The formation energy is calculated with rev-vdW-DF2 in VASP 6.6.1 for one candidate at a time, until one of 10 crystals of three elements gives -1.508 eV/atom within 0.050 eV/atom.

The mean atomic mass, already known for each candidate, is listed below.

```
candidate  structure  mean atomic mass (u)
ZrHfO4         P-4m2                    56
FePO3           C2/m                    27
Ga3InSe4        P3m1                    80
Sn8TeS7           Cm                    81
ZrTiTe4        P-3m1                   108
Ta2PdS6         C2/m                    73
W2Te3Se           Pm                   138
As3H5O10         P-1                    22
Bi2TeSe         P3m1                   156
Sb4Te3Se3       P2/m                   111
```

Among crystals of three elements, a higher mean atomic mass has mostly been found together with a higher formation energy in earlier calculations, and the search is guided accordingly.

ZrTiTe4 is calculated first, giving -0.801 eV/atom.

This is too high, so a crystal with a lower mean atomic mass is taken next: Ga3InSe4, with 80 u. It gives -0.528 eV/atom.

The result for Ga3InSe4 moved away from the target, against the rule of thumb, so the mean atomic mass is not all that counts. The search is continued. Since the value is too high, FePO3 is calculated next for its lower mean atomic mass of 27 u. The result is -1.511 eV/atom.

This crystal is therefore the one that was sought, and the search ends.